You want to know what shear strain between [110] and [001] brings the mean nearest-neighbour distance of GaInN2 (P-4m2) to 2.0314 Å, give or take 0.0006 Å. I find out with PET-OMat-S in UPET. The available runs cover 0, +1.8, +3.6 and +5.4 %, with nothing in between.

I start at 0 % and get 2.0397 Å.

The first run was made at an extreme of the available settings, and the value obtained was too high. Only the settings on one side therefore remain, and +1.8 % is taken next. It gives 2.0352 Å.

Drawing a straight line through the last two results, I expect the target near +3.3 %. I run the nearest available setting, +3.6 %, and get 2.0312 Å.

That result is close enough to 2.0314 Å, and the search ends after three runs.

I put all the runs described so far into the following table, in the order I made them.

```json
[
  {"strain (%)": 0, "mean nearest-neighbour distance (Å)": 2.0397},
  {"strain (%)": 1.8, "mean nearest-neighbour distance (Å)": 2.0352},
  {"strain (%)": 3.6, "mean nearest-neighbour distance (Å)": 2.0312}
]
```